## Reaching a set maximum zone-centre phonon frequency without LO shift in GaIn3Se3S (P3m1) by varying the pressure

Which pressure puts the maximum zone-centre phonon frequency without LO shift of GaIn3Se3S (P3m1) at 293.69 cm⁻¹, within 2.00 cm⁻¹? Calculations with PBE+D3(BJ) in VASP 6.6.1 settle it. Runs are only available at 0, 2, 4 and 8 GPa.

A first run at 2 GPa gives 283.61 cm⁻¹.

That is too low, and one run doesn't tell which way to go, so I tried 0 GPa: 272.19 cm⁻¹.

The last two runs, joined by a straight line, put the target near 3.8 GPa. The closest available, 4 GPa, gives 293.89 cm⁻¹.

That is within the tolerance, so the search stops here.